# Maximum zone-centre phonon frequency without LO shift of GeSn2C (P-4m2) as a function of pressure

Calculations with PET-OMAD-S in UPET 0.3.1 were used to find the pressure that brings the maximum zone-centre phonon frequency without LO shift of GeSn2C (P-4m2) to 494 cm⁻¹ within 2 cm⁻¹. The computed settings are restricted to 0, 1.5, 3 and 6 GPa.

Starting at 3 GPa, the calculation gives 505 cm⁻¹. The value is too high. To determine the direction of change, a second run at 6 GPa was made, which gives 531 cm⁻¹.

Drawing a straight line through the last two points places the target at about 1.7 GPa. The run at 1.5 GPa, the nearest available setting, gives 494 cm⁻¹. The run at 1.5 GPa gives 494 cm⁻¹, which meets the target of 494 cm⁻¹. The search required three runs.